At which strain along [0001] under uniaxial stress does SiO2 (P3_221) have a minimum optical phonon frequency of 118.8 cm⁻¹? A deviation of up to 0.7 cm⁻¹ is accepted. The search uses PBEsol calculations run in VASP 6.6.1. Calculations can be performed at -1.2, 0, +1.2 and +2.4 % and at no other setting.

The first run is made at +2.4 %. It gives 111.8 cm⁻¹.

Step one took the extreme setting. The value came out too low. This leaves settings on a single side. 0 % is chosen next. The result is 121.3 cm⁻¹.

One result is above the target and one below, at 0 % and +2.4 %. The next setting, +1.2 %, lies between them. It gives 119.0 cm⁻¹.

This value is within the tolerance around the target of 118.8 cm⁻¹. The search is complete after three runs.

All runs from this protocol are collected in the following table. They appear in the order of execution.

\begin{tabular}{lr}
\hline
strain (\%) & min. optical phonon at Γ (cm⁻¹) \\
\hline
2.4 & 111.8 \\
0 & 121.3 \\
1.2 & 119.0 \\
\hline
\end{tabular}